We have been determining, by calculation with r2SCAN in VASP, which biaxial strain in the (100) plane gives HfTaPd2Si4 (Pm) a density of 9.07 g/cm³ to within 0.02 g/cm³. The calculations could only be carried out at -1, 0, +1 and +2 %, so the answer has to be read from these settings.

We began at 0 % and obtained 8.96 g/cm³. The value obtained so far was too low, and since stretching a crystal usually lowers its density, the search moved to −1 %, which gave 9.06 g/cm³. That is close enough to the target of 9.07 g/cm³, and no further runs were needed.